This search asks which pressure gives SeC2S2N2 (Pnma) a density of 2.61 g/cm³, to within 0.01 g/cm³. Each step is an r2SCAN+D4 calculation in the unnamed code. We can compute the crystal only at 0, 0.5, 1 and 1.5 GPa.

The first run, at 0 GPa, gives 2.39 g/cm³.

The current value is too low. It is known that pressure raises the density, so the search shifts to 1 GPa and finds 2.55 g/cm³.

Fitting a straight line to the last two runs, we expect the target at about 1.38 GPa. The run at 1.5 GPa, the nearest setting, returns 2.61 g/cm³.

This result lies close enough to the target of 2.61 g/cm³, and the search ends after three runs.